### Matching a target band gap within a set of crystals of space group R3m

This section searches 9 crystals of space group R3m for a band gap of 2.8 eV within 0.2 eV. Each candidate is calculated in turn with HSE06 in VASP. For the structures, we rely on a prior relaxation with r2SCAN. Each candidate comes with a known mean atomic mass, collected in the table below.

```
candidate   mean atomic mass (u)
Y3AlInN5                   47.86
BaZrPI                     96.61
In4As3P                    89.38
MgZnCd2S4                  55.34
In7Sb2As4P                 98.42
ScZnGaO4                   34.87
AlGa3TlSb5                104.93
NaCNO                      16.25
GaAl3N4                    25.84
```

For crystals of space group R3m, earlier results link a higher mean atomic mass to a mostly smaller band gap, and the search relies on this link. We begin with NaCNO, which gives 6.0 eV. This is too high, so we turn to a crystal with a higher mean atomic mass: MgZnCd2S4, with 55.34 u, which gives 2.7 eV. With this value within the tolerance, the search has found its crystal after two runs.